The aim is the share of Te replaced by Se at which TaNbTe8 (P422) has a lattice parameter c of 6.441 Å (tolerance 0.020 Å). Runs were done with r2SCAN in the unnamed code. The setting can only take the values 0, 37.5, 50, 87.5 and 100 %.

A first run at 87.5 % yields 6.504 Å.

Above the target, and one run cannot tell which way to move. At 37.5 %: 6.744 Å.

Since the last step went away from the target, a run at 100 % on the other side gives 6.443 Å.

That is within the tolerance of the target, so the search stops here after three runs.